For AlSb (zinc blende) I look for the biaxial strain in the (001) plane that brings the volume per atom to 29.6 Å³, give or take 0.1 Å³, using PBE in SIESTA 5.4.2. I can only run the calculations at -4.5, -3, -1.5 and 0 %.

Run 1, at -4.5 %, gives 29.0 Å³. The last result is too low, and stretching a crystal usually gives it more volume. I therefore chose -3 % as the next setting. Result: 29.5 Å³. That is within the tolerance, so I stop here after two runs.